Question: which of 12 crystals that contain molybdenum has a Young's modulus of 459.53 GPa, within 10.00 GPa? Method: PBEsol in the unnamed code, one candidate per run. Below is the formation energy for every candidate. These values were calculated earlier.

```
candidate         formation energy (eV/atom)
WMoO6 (P2_1)                          -2.090
TaAlMoC (P6_3mc)                      -0.395
TaAlWMo (F-43m)                        0.080
AgIrRuMo (P3m1)                        0.166
RuMoGe (P-6m2)                        -0.192
MoAs (NiAs type)                      -0.252
Ti2MoCN2 (P3m1)                       -1.197
WMoN2 (R3)                            -0.501
Ti2RuMoN2 (Imm2)                      -0.878
Nb3MoN4 (P-6m2)                       -1.057
LaVMo2 (P2/m)                          0.459
HfVMo2 (P2/m)                          0.045
```

Earlier results for crystals that contain molybdenum show that a higher formation energy mostly goes with a lower Young's modulus. This guides the choice of candidates.

Starting with TaAlMoC gives 324.61 GPa. The value falls short. Moving to a lower formation energy, the next candidate is Nb3MoN4 (-1.057 eV/atom). It gives 465.64 GPa. That is close enough to 459.53 GPa. This crystal is the one looked for.